**Adjusting pressure to set the mean nearest-neighbour distance of ScAl2InCd2O8 (Pm)**

The aim is to find the pressure at which the mean nearest-neighbour distance of ScAl2InCd2O8 (Pm) equals 1.977 Å to within 0.002 Å. Calculations were performed with PBE in the unnamed plane-wave code. Calculations are available only at 0, 3, 6 and 12 GPa.

A first run was made at 0 GPa. It gives 2.002 Å.
The result is too high. The side of the next step is fixed by the fact that pressure usually brings the atoms closer together, and the run at 6 GPa gave 1.978 Å.
This is within the tolerance, and the search ends after two runs.